## Among crystals of space group Cm, one crystal with the wanted transverse speed of sound

Which of 11 crystals of space group Cm has a transverse speed of sound of 2.76 km/s, within 0.10 km/s? The transverse speed of sound is calculated with PBEsol in VASP 6.6.1, one candidate at a time.

Earlier calculations give the mean nearest-neighbour distance of each candidate, listed below.

```
candidate,mean nearest-neighbour distance (Å)
Ga3AlN4,1.919
AlGaInN3,1.950
AlGaInSb3,2.680
B4P3N,1.780
Al2Ga3Sb4As,2.578
Ba2Mg4Sb3As,2.919
AlGaInP3,2.385
CaMg2CdSe4,2.607
AlGaInAs3,2.479
In4N3Cl3,2.214
Al4Sb3As,2.569
```

For crystals of space group Cm, previous results indicate that the transverse speed of sound is mostly lower where the mean nearest-neighbour distance is larger. Candidates are chosen accordingly.

1. Starting with AlGaInSb3, the result is 2.26 km/s.
2. The result falls short of the target, so the search turns to a smaller mean nearest-neighbour distance. With Al4Sb3As, whose mean nearest-neighbour distance is 2.569 Å, the value is 2.73 km/s.

This crystal fulfils the requirement. No further candidates are examined.